**Finding the pressure for a target basal-plane phonon-limited resistivity at 300 K in TaN (P-62m)**

This search concerns TaN (P-62m) and its basal-plane phonon-limited resistivity at 300 K. The target is 10.46 μΩ cm, with a tolerance of 0.04 μΩ cm. The setting to vary is the pressure, and the runs use r2SCAN in the unnamed plane-wave code. The only settings that can be computed are 0, 3, 6 and 9 GPa.

The first setting tried is 0 GPa. The calculation gives 11.04 μΩ cm.

With the starting setting at the edge of what is available and its result above the target, the search can only proceed in one direction. It moves to 6 GPa, where the calculation returns 10.47 μΩ cm.

This value is close enough to 10.46 μΩ cm. The search ends after two runs.